# Screening crystals that contain sulfur for a specified band gap

Aim: to find which of 12 crystals that contain sulfur has a band gap of 1.07 eV, within 0.20 eV. The band gap is calculated with HSE06 in the unnamed code, one candidate at a time. The table below lists the formation energy of each candidate, taken from earlier calculations.

```
candidate	formation energy (eV/atom)
SiSeS (P4/mbm)	0.3250
Mg2Zn3SeS4 (I-4m2)	-1.1652
InCuSeS (Pm)	-0.6136
Cd3Hg2SeS4 (I-4m2)	-0.5789
AlWSe3S (Amm2)	-0.4086
Al2Cu2SeS3 (C2)	-0.9405
MgGeS3 (R-3)	-0.6984
LiAl2AgS4 (I-4)	-1.1705
Zn3Be2SeS4 (I-4m2)	-0.9859
Mg2AlAgS4 (I-42m)	-1.2492
ScAgSeS (R3m)	-1.3264
Zn2Cd2SeS3 (R3m)	-0.8338
```

The choice is guided by earlier results for crystals that contain sulfur: in most of them, a higher formation energy is accompanied by a smaller band gap.

The first candidate is Mg2Zn3SeS4, and its band gap comes out at 3.48 eV.

The result exceeds the target. The next candidate therefore has a higher formation energy: AlWSe3S (-0.4086 eV/atom), which gives 0.00 eV.

On a linear estimate the target corresponds to a formation energy of about -0.6412 eV/atom. Among those left, InCuSeS lies closest with -0.6136 eV/atom. Its result is 0.92 eV.

That identifies the crystal in question, and the search stops here.